This search asks which of 12 crystals of space group P4mm that contain molybdenum reaches a Young's modulus of 175.6 GPa, within 8.0 GPa. The Young's modulus is computed for a single candidate at each step, with PET-OMat-S in UPET. Earlier work has given us the formation energy for all candidates, shown in the following table.

| candidate | formation energy (eV/atom) |
|---|---|
| MgFeCuMo | 0.2832 |
| ZrHf2MoN4 | −1.4225 |
| W2Mo2Si7Ge | −0.3488 |
| TiAlWMo | −0.1932 |
| FeNiPtMo | −0.1107 |
| Ti5Al10Mo | −0.3871 |
| TaMoSi3Ge | −0.3483 |
| Nb2CrMoN2 | −0.6991 |
| Cr2WMoN2 | −0.2433 |
| TaWMo2N2 | −0.4509 |
| Hf2WMoN4 | −0.9624 |
| ScMnCoMo | −0.0551 |

Earlier results for crystals of space group P4mm that contain molybdenum show that those with a higher formation energy mostly have a lower Young's modulus. We use this to guide the choice. We start with TiAlWMo, whose Young's modulus comes out as 204.4 GPa. Too high. We move to ScMnCoMo, whose formation energy is higher at −0.0551 eV/atom, and get 170.6 GPa. This crystal is the one we were looking for, and the search stops here.